The question was at which biaxial strain in the (10-10) plane the mean nearest-neighbour distance of Si3Sn (P-3m1) reached 2.395 Å, within 0.001 Å. We answered it with PBEsol calculations in VASP 6.6.1. Runs were possible only at -1.5, -1, -0.5 and 0 %.

A first run at 0 % came out at 2.415 Å. So far the result was too high. It is known that stretching a crystal usually moves its atoms apart. That pointed to -0.5 % as the next setting. The run gave 2.408 Å. The linear estimate from the last two runs was about -1.43 %. The nearest setting we could use was -1.5 %. There the value was 2.395 Å. The result was close enough to the target of 2.395 Å. The search ended after three runs.